**Determination of the thickness of a film with (11-20) faces that sets the mean nearest-neighbour distance of WSiC2 (P3m1)**

The task is to find the thickness of a film with (11-20) faces at which the mean nearest-neighbour distance of WSiC2 (P3m1) reaches 1.884 Å, within 0.001 Å. This is determined by calculations with PET-OMat-S in UPET. Calculations are available only at the following settings: 4.7, 6.2, 7.8 and 9.3 Å.

The first run, at 7.8 Å, gives 1.895 Å. The value is too high, and the direction of change is not yet known, so a second run is made at 6.2 Å, giving 1.884 Å. The deviation from the target is within the tolerance, which ends the search.